Calculations with PET-OMAD-S in UPET 0.3.1 were run on one candidate at a time to find which of 12 crystals of space group Pm-3m that contain sulfur had a linear thermal expansion coefficient at 300 K of 10.93 ×10⁻⁶/K, within 0.40 ×10⁻⁶/K. The following values of shear modulus, one per candidate, came from earlier calculations.

\begin{tabular}{lr}
\hline
candidate & shear modulus (GPa) \\
\hline
CaPb3S4 & 28.1 \\
BaCa3S4 & 34.0 \\
Ba4SeS3 & 23.4 \\
SrPb3S4 & 27.1 \\
YPb3S4 & 20.9 \\
Ca4Se3S & 34.4 \\
Mg4Se3S & 44.2 \\
Ca4SeS3 & 38.5 \\
Y4PS3 & 45.9 \\
Sc4SeS3 & 54.0 \\
Sr4SeS3 & 30.8 \\
Li8SeS3 & 29.7 \\
\hline
\end{tabular}

Among crystals of space group Pm-3m that contain sulfur, a higher shear modulus had mostly gone with a smaller linear thermal expansion coefficient at 300 K in earlier results, and the choice was guided by this.

1. Starting with CaPb3S4, the result was 18.90 ×10⁻⁶/K.
2. Being too high, the value called for a crystal with a higher shear modulus. Y4PS3, at 45.9 GPa, was chosen and gave 11.64 ×10⁻⁶/K.
3. The result was above the target, so the next candidate had a higher shear modulus. This was Sc4SeS3 (54.0 GPa), which gave 11.05 ×10⁻⁶/K.

With a result within the tolerance around the target of 10.93 ×10⁻⁶/K, this crystal was taken as the match after three runs.